This search determines the biaxial strain in the (0001) plane that gives MgCdC2S6 (R-3) a band gap of 0.86 eV within 0.01 eV. Each run is a PBE calculation in CP2K 2026.2. Results can be obtained for -0.5, 0, +0.5 and +1 %, and for no setting in between or beyond.

The search begins at +0.5 %, which gives 0.90 eV. Since the result is too high and the direction of change is unknown from one point, a run at +1 % is added. It yields 0.93 eV. Fitting a straight line to the last two results puts the target near -0.17 %. The run is made at 0 %, the nearest available setting, giving 0.86 eV. With this result the target of 0.86 eV is met within the tolerance, after three runs in total.